For Cs2O (R-3m) we are looking for the thickness of a film with (11-20) faces that gives a minimum direct gap of 1.02 eV, with a tolerance of 0.01 eV. The calculations use r2SCAN in VASP. The geometry of each crystal comes from an earlier relaxation with PBE. Keep in mind that runs are possible only at 4.3, 6.4, 8.5 and 10.7 Å, and at no other setting.

We begin at 8.5 Å, which gives 0.88 eV. That is too low, and from one run we can't tell which way to go. So we try 6.4 Å as well, which gives 0.89 eV. The last step helped but didn't go far enough. At 4.3 Å, further along, we get 1.02 eV. That is within the tolerance of the target, so the search ends here.